Finding the pressure that gives ZnTe (wurtzite) a chosen band gap

This part searches for a value of the pressure that brings the band gap of ZnTe (wurtzite) to 1.950 eV. Results within 0.010 eV count as a match. The method is SCAN, and the program is VASP. We were limited to runs at 0, 2, 4 and 6 GPa.

The first calculation is at 4 GPa. The result is 1.887 eV.

This is too low. One result is not enough to tell which way to change the setting. I therefore tried 6 GPa, which gives 1.950 eV. The result matches 1.950 eV within the tolerance. So the search stops after two runs.